**Dependence of the volume per atom of InAu (Cmmm) on pressure**

The question addressed is at which pressure the volume per atom of InAu (Cmmm) comes to 20.948 Å³, within 0.100 Å³. It is answered with PBE calculations in VASP. Runs are restricted to 0, 1.5, 3, 4.5 and 6 GPa.

The first run, at 0 GPa, gives 21.856 Å³.
The value obtained so far is too high. Since pressure lowers the volume per atom, 3 GPa was run next, and 20.562 Å³ was obtained.
From a straight line through the two most recent results, the target is expected near 2.1 GPa. At 1.5 GPa, the closest available setting, 20.932 Å³ is obtained.
The tolerance is met, and the search is concluded after three runs.